# The Debye temperature of crystals of four elements and the search for a target value

For 10 crystals of four elements, a Debye temperature of 245.27 K is sought, within 7.00 K. One candidate at a time is calculated, using PET-OMat-S in UPET. Earlier work provides mean nearest-neighbour distance for each candidate, as listed in the following table.

```
candidate,mean nearest-neighbour distance (Å)
Zn4TeSe2S (Cm),2.445
Cd3HgSeS3 (P3m1),2.590
HfTi5Cr2N8 (I4/mmm),2.068
In4SbAs2P (Amm2),2.658
Pt2Ir2Si3Ge (Pm),2.429
MnFe2CoPt2 (P4/mmm),2.580
MnZnSn2O6 (R3),2.074
AlIn2As2P (Imm2),2.503
Zr3Hf4IrSi8 (Pm),2.573
Al5Ga3In2Sb10 (Pm),2.709
```

Earlier results for crystals of four elements show that those with a larger mean nearest-neighbour distance mostly have a lower Debye temperature. This is used to guide the choice.

The first candidate is HfTi5Cr2N8. Its Debye temperature comes out as 693.58 K. The result is too high. A larger mean nearest-neighbour distance is therefore sought. Al5Ga3In2Sb10 is chosen (2.709 Å), and it gives 240.39 K. The target of 245.27 K is met by this crystal. The search stops here.